The share of Sb replaced by As needed for a given lattice parameter c of SiSb2O7 (P6_3/m)

Calculations with PBEsol in CP2K are used to find at which share of Sb replaced by As the lattice parameter c of SiSb2O7 (P6_3/m) equals 13.3140 Å, within 0.0200 Å. Calculations are available only at 0, 25, 50, 75 and 100 %.

Starting at 50 %, the result is 13.2529 Å. As the value falls short of the target and the direction is not yet known, the next run is at 100 %. It gives 12.7924 Å.

The last step led away from the target, so 25 %, on the opposite side, comes next. It gives 13.3584 Å. The settings 25 % and 50 % are neighbours, and the target of 13.3140 Å lies between their results, yet neither result falls within the tolerance. The closer of the two is 25 %, with 13.3584 Å. A straight line between the two results would reach the target at about 36 %.